### The density of TlS (I4/mcm) as a function of pressure

We ask at which pressure the density of TlS (I4/mcm) reaches 8.50 g/cm³, within 0.10 g/cm³, and answer with r2SCAN calculations in GPAW 26.7.0. Runs are available at 0, 2, 4 and 8 GPa and at no other setting.

The first run, at 0 GPa, gives 7.39 g/cm³. The value so far is too low. Since pressure raises the density, the search moves to 4 GPa, which gives 8.20 g/cm³. Since the last step goes the right way but stops short, we move on to 8 GPa and get 8.79 g/cm³. The search ends without a suitable setting. The target of 8.50 g/cm³ lies between the results for 4 GPa and 8 GPa, which are neighbours, but neither falls within the tolerance. The closest is 8 GPa, with 8.79 g/cm³, and a straight line between the two results reaches the target at about 6.0 GPa.

All runs described so far appear below, listed in the order of execution.

| pressure (GPa) | density (g/cm³) |
|---|---|
| 0 | 7.39 |
| 4 | 8.20 |
| 8 | 8.79 |